## The electron affinity across films that contain aluminium and the search for a target value

Using HSE06@PBE in GPAW 26.7.0, we calculate the electron affinity of 12 films that contain aluminium one by one until a value of 3.2 eV, within 0.1 eV, is found. Relaxation of the crystal structures had been carried out earlier, with PBE. The table below lists the band gap of the candidates, as obtained in earlier calculations.

\begin{tabular}{lrrr}
\hline
candidate & crystal structure & film & band gap (eV) \\
\hline
AlGa4P5(010) & Imm2 & 9.7 Å & 1.7 \\
AlInS3(10-10) & R-3 & 3.7 Å & 3.0 \\
AlInP2(11-20) & R3m & 6.1 Å & 1.3 \\
K2NaAlAs2(010) & Ibam & 15.1 Å & 1.3 \\
AlGaSbAs(010) & Cm & 6.3 Å & 1.2 \\
GaAlN2(100) & Pca2\_1 & 5.5 Å & 3.3 \\
Al2GaSb2As(11-20) & P3m1 & 4.3 Å & 2.1 \\
Al2Ga2SbP2N(11-20) & – & 8 Å, N at the surface & 2.0 \\
Al2InSb3(11-20) & P3m1 & 6.7 Å & 0.7 \\
Al2GaAsP2(010) & Imm2 & 5.9 Å & 1.0 \\
AlGa5As6(010) & Cm & 18.3 Å & 1.4 \\
Al3AsP2(100) & Pmn2\_1 & 7.9 Å & 2.1 \\
\hline
\end{tabular}

Earlier results for films that contain aluminium show a tendency for the electron affinity to be smaller when the band gap is larger. This is used to guide the selection.

The first candidate is AlGa4P5(010), with an electron affinity of 4.2 eV.

Since the result is too high, the next candidate should have a larger band gap. We choose Al2GaSb2As(11-20), with 2.1 eV, and obtain 3.4 eV.

Because this is too high, the search moves to AlInS3(10-10), a crystal with a larger band gap of 3.0 eV. Its result is 4.2 eV.

The result for AlInS3(10-10) moved away from the target, against the rule of thumb, so the band gap is not all that counts. The search continues. With the result above the target, we continue with GaAlN2(100), whose band gap is larger at 3.3 eV. It gives 3.1 eV.

No further crystals need to be examined, since this one meets the target within the tolerance.